# Finding a crystal with a chosen maximum zone-centre phonon frequency without LO shift among crystals of four elements

Here we search among 16 crystals of four elements for a maximum zone-centre phonon frequency without LO shift of 521.0 cm⁻¹. A result within 20.0 cm⁻¹ counts as a match. We calculate the candidates one after another with r2SCAN in the unnamed plane-wave code. The table below lists the mean nearest-neighbour distance of each candidate, known from earlier calculations.

```
candidate    structure  mean nearest-neighbour distance (Å)
Sc2NbSbO8           Cm                                 1.94
HfTi2CN2         P-3m1                                 2.17
GaInCu2O4        P-3m1                                 1.90
BaCaHf2O6         Amm2                                 2.16
ScAlIn2N4        P-42m                                 2.00
ZrHfCN          P4/mmm                                 2.30
MgCd2TeO6        Fm-3m                                 2.07
In5SbAs3P          R3m                                 2.64
Ca2HfTiO6       P4/mmm                                 2.11
Sc2GaInO6           R3                                 2.02
Sr2ScBiO6          R-3                                 2.18
Sc4AlInN6         C2/m                                 2.18
CsLaZr2O6         Amm2                                 2.21
Al2Ga2Sb3As        R3m                                 2.58
NbWSi3Ge          P4mm                                 2.63
MgZrTlAg         F-43m                                 3.00
```

Earlier results for crystals of four elements show that those with a larger mean nearest-neighbour distance mostly have a lower maximum zone-centre phonon frequency without LO shift. We can use this to guide our choice among the candidates. Our first choice is Sc2NbSbO8, and the calculation gives 868.5 cm⁻¹. The result is above the target. Moving to a larger mean nearest-neighbour distance leads to Al2Ga2Sb3As, whose mean nearest-neighbour distance is 2.58 Å. The calculation gives 336.0 cm⁻¹. Joining the last two results with a straight line points to a mean nearest-neighbour distance near 2.36 Å. We choose ZrHfCN, whose mean nearest-neighbour distance of 2.30 Å is closest, and get 542.0 cm⁻¹. Here the search stops without a result. If we follow the rule that guided it and look at the values gathered so far, the mean nearest-neighbour distance we are after should be between 2.30 Å and 2.58 Å. No untried candidate sits inside those bounds. Of all the crystals we computed in three runs, ZrHfCN came closest, with a value of 542.0 cm⁻¹.